## Picking from crystals of four elements by band gap

Here the task is to find, among 14 crystals of four elements, a crystal whose band gap is 2.11 eV, with a tolerance of 0.07 eV. Each candidate is calculated separately with B3LYP, running VASP. These values rest on structures that had already been relaxed, using LDA rather than the present method.

The table below lists the mean atomic mass of each candidate, which is already known.

```
candidate    structure  mean atomic mass (u)
GaInCu2O4         P2/m                 46.95
CsBa2PI2         P-6m2                115.39
Mg2CdHg2S5       I-4m2                 72.25
Ba2ZrTiO6       P4/mmm                 50.97
Mg3Cd4HgSe8         Pm                 84.68
Al3GaAsP3          R3m                 39.81
Be2Cd2SeS3        Pmm2                 52.25
Cs4WTeO6            P3                 78.26
ScAl2InN4         Pmmm                 33.72
Mg2CdHg2Se5      I-4m2                 95.71
ScAl2GaO6           R3                 26.46
BaTi2PbO6        Fm-3m                 53.63
Zn2Cd2SeS3        Pmm2                 66.34
BaCaTi2O6        Fm-3m                 36.91
```

I rely on a pattern seen earlier for crystals of four elements: those with a higher mean atomic mass mostly show a smaller band gap.

For BaTi2PbO6, the first candidate, I find 3.42 eV. That is too high, so I turn to a crystal with a higher mean atomic mass: Cs4WTeO6, at 78.26 u. It gives 3.86 eV. The result for Cs4WTeO6 moved away from the target, against the rule of thumb, so the mean atomic mass is not all that matters. I carry on with the search. Since the value lies above the target, I choose a crystal with a higher mean atomic mass. This is CsBa2PI2 (115.39 u), which gives 2.16 eV. That meets the target 2.11 eV within the tolerance, so the search ends with this crystal.